For MgF2 (rutile), which biaxial strain in the (001) plane gives a minimum direct gap of 11.205 eV? Within 0.010 eV is close enough. Calculations with G0W0@PBE in VASP will tell. The calculations used structures already relaxed with a different method, PBE. Bear in mind that the runs are limited to -1.6, -0.8, 0, +0.8 and +1.6 %.

A first calculation at 0 % gives 11.116 eV. The value is below the target. To find out which way to move, we add a run at +1.6 %. This gives 10.992 eV.

From the last two runs, a linear estimate gives roughly -1.15 %. The closest setting we can use is -0.8 %. There the value is 11.210 eV. This is within the tolerance, so the search ends.